Identifying a crystal with a given electron affinity among films with (010) faces

Among 13 films with (010) faces, the crystal with an electron affinity of 2.489 eV, within 0.100 eV, was searched for by calculating candidates individually with r2SCAN in GPAW.

The band gap of each candidate, as obtained in earlier calculations, appears in the table below.

```
candidate       crystal structure             film  band gap (eV)
TlBS3(010)                 P2_1/c           11.8 Å           2.22
CaCd2C3N6(010)               C2/m           16.0 Å           2.87
V2O5(010)                    Pmmn            5.8 Å           1.75
GaIn2Sb3(010)                Imm2           20.3 Å           0.47
Au2O3(010)                   Fdd2            9.6 Å           0.43
Cd5HgS6(010)                   Cm           12.6 Å           1.63
Al3As2P(010)                 Imm2           17.9 Å           1.36
AlIn2As2P(010)               Imm2           12.5 Å           1.42
AlGa2As3(010)              Cmc2_1            6.9 Å           1.69
Ge2SiN4(010)               P2_1/m            4.5 Å           0.83
Cd4TeSeS2(010)                 Cm            4.3 Å           2.64
SiGe5(010)                   Imm2  6.1 Å, H-capped           1.66
Si2SnN4(010)               P2_1/m            6.1 Å           0.98
```

For films with (010) faces, previous calculations indicate that those with a larger band gap mostly have a smaller electron affinity, and the next candidate was chosen on this basis.

Cd4TeSeS2(010) was calculated first, with an electron affinity of 3.497 eV.

With the result above the target, the search moved to CaCd2C3N6(010), whose band gap is larger at 2.87 eV, and obtained 2.536 eV.

This crystal thus satisfies the target of 2.489 eV and concludes the search.